Here 11 crystals of 5 elements are searched for a band gap of 3.112 eV, within 0.100 eV, with one candidate at a time calculated by PBE0 in VASP. Prior to the calculations, PBE was used to relax the crystal structures. For every candidate the mean atomic mass is already known, as listed below.

```
candidate               mean atomic mass (u)
Y3ScAl6In2N12 (P31m)                      36
Na2AlInSi4O12 (C2)                        25
SrZrTiPbO6 (Pmm2)                         53
Y4NbBi2SbO14 (C2/m)                       55
LiZrTiBiO6 (Cm)                           45
MgZn2CdSe2S2 (Cmm2)                       61
Sr4ZrHfTi2O12 (I4/mmm)                    45
Al2GaInAsP3 (Cm)                          51
ScAlGa4In2O12 (P1)                        39
BaNbCrPbO6 (F-43m)                        59
Al2In2Sb2AsP (Pm)                         79
```

The choice is guided by earlier results for crystals of 5 elements: in these, a higher mean atomic mass mostly comes with a smaller band gap.

Calculated first, Al2In2Sb2AsP gives 1.342 eV. Since the result is too low, the next candidate has a lower mean atomic mass. This is MgZn2CdSe2S2, at 61 u, and it gives 3.141 eV. The crystal thus meets the target within the tolerance, and the search ended.